At which share of Sr replaced by Pb does the volume per atom of SrTe (rock salt) reach 34.2 Å³, within 0.1 Å³? We answer this with PBEsol calculations in VASP. Only the settings 0, 25, 50, 75 and 100 % are available for runs.

We start at 100 % and get 33.4 Å³.

The first result, taken at an end of the range, was too low. That leaves settings on one side only, so we go on with 75 %, which yields 34.2 Å³.

This is within the tolerance, so the search stops here.